The goal here is to find, among 10 crystals that contain zirconium, a crystal with a volume per atom of 20.45 Å³, within 0.40 Å³. Each candidate is calculated separately with PBEsol in VASP.

The table below lists the mean atomic mass of each candidate, which is already known.

```
candidate    structure  mean atomic mass (u)
ZrPbI6              C2                 132.5
ZrB        zinc blende                  51.0
ZrP2              Pnma                  51.1
ZrTi7C8          Fm-3m                  32.6
ZrH           P4_2/mmc                  46.1
CaZrAs2           R-3m                  70.3
ZrCu         CsCl type                  77.4
ZrAs2             Pnma                  80.4
Zr3Cd       Cu3Au type                  96.5
ZrSi2             Cmcm                  49.1
```

For crystals that contain zirconium, a higher mean atomic mass has mostly gone together with a larger volume per atom in earlier results, and this helps us decide which candidate to try.

The first candidate is ZrH, with a volume per atom of 12.71 Å³. The value falls short of the target, so we go to a higher mean atomic mass. For CaZrAs2 (mean atomic mass 70.3 u), the result is 22.31 Å³. The value lies above the target. We therefore choose a crystal with a lower mean atomic mass, namely ZrP2 (51.1 u), which gives 16.25 Å³. The search ends without finding the crystal. As the rule guiding the search and the results so far suggest, its mean atomic mass should be between 51.1 u and 70.3 u. No candidate that has not yet been tried lies in this interval. Of the crystals computed, CaZrAs2 gave the closest value, 22.31 Å³.